### Adjusting strain along [100] under uniaxial stress to obtain a given volume per atom for C (Fmmm)

At which strain along [100] under uniaxial stress does the volume per atom of C (Fmmm) come to 8.505 Å³, within 0.008 Å³? I settle this with GFN1-xTB calculations in tblite 0.8.0. My calculations are restricted to the settings -1, 0, +1 and +2 %, so I cannot evaluate any value in between.

At +1 %, the first calculation yields 8.601 Å³.

The last run left the value too high. Given that stretching a crystal usually gives it more volume, the next setting should be -1 %. With it I get 8.500 Å³. This is within the tolerance, so I stop here.